The question is this. At which biaxial strain in the (001) plane does the band gap of MgO (rock salt) reach 4.074 eV, within 0.020 eV? Calculations with PBEsol in CP2K will answer it. The choice of setting is limited. A run can be made at -0.8, 0, +0.8 and +1.6 % only.

The first run, at +1.6 %, gives 3.949 eV. The value from the first run is too low. That run used the outermost setting, so nothing lies further in that direction. We therefore turn to 0 %, and obtain 4.182 eV.

A straight line through the last two runs reaches the target at about +0.74 %. The nearest available setting is +0.8 %. It gives 4.066 eV. That value falls within the tolerance, and the search stops here.